Which share of Cd replaced by Mg gives ZnCdO2 (P3m1) a lattice parameter c of 5.6147 Å, to within 0.0300 Å? This is determined by calculations with r2SCAN+D3(BJ)-ATM in the unnamed plane-wave code. No settings other than 0, 33.3, 66.7 and 100 % can be run.

The first run, at 33.3 %, gives 5.3816 Å. Too low. To find the direction, a second run follows at 66.7 %, giving 5.2154 Å.

Since the last step increased the distance to the target, the search turns to 0 %. The result is 5.6157 Å. This matches the target within tolerance. Three runs in total. Between the runs, an interpolation puts exactly 5.6147 Å at about 0.1 %.

The runs are summarized below in the order in which they were performed.

```
share replaced (%)   c (Å)
33.3                5.3816
66.7                5.2154
0                   5.6157
```